Which of the crystals of space group R-3m that contain palladium meets a target elastic constant C11

The aim is to find, among 11 crystals of space group R-3m that contain palladium, one with an elastic constant C11 of 240.73 GPa, within 5.00 GPa. Candidates are calculated one by one with PET-OMat-S in UPET. For each candidate, the formation energy from earlier calculations is as follows:

| candidate | formation energy (eV/atom) |
|---|---|
| Co3Pd3Sn2 | -0.108 |
| LiAl2HgPd4 | -0.634 |
| NiPdSi4 | -0.261 |
| LiAl2CuPd4 | -0.723 |
| In2Pd3 | -0.373 |
| FePd | -0.002 |
| CoPdSe2 | -0.172 |
| Zr2FePd3 | -0.442 |
| Co3Pd | 0.081 |
| Cu3Pd2 | -0.032 |
| CoNi6Pd | 0.113 |

Within crystals of space group R-3m that contain palladium, earlier results indicate that the elastic constant C11 is mostly higher where the formation energy is higher. This guides which candidate comes next.

First calculated is Zr2FePd3: 225.39 GPa. A higher formation energy should raise the result, so In2Pd3 (-0.373 eV/atom) follows and gives 179.55 GPa. The value of In2Pd3 went the wrong way, so the formation energy does not settle the result on its own. The search continues. Since the result lies below the target, Co3Pd3Sn2 comes next, with a higher formation energy of -0.108 eV/atom. Its value is 184.61 GPa. This is too low, so the next candidate has a higher formation energy: Co3Pd, at 0.081 eV/atom. It gives 334.61 GPa. Linear estimate: a formation energy of about -0.037 eV/atom. Nearest remaining candidate: Cu3Pd2, at -0.032 eV/atom, giving 239.34 GPa. The search ends here. This crystal meets the target of 240.73 GPa.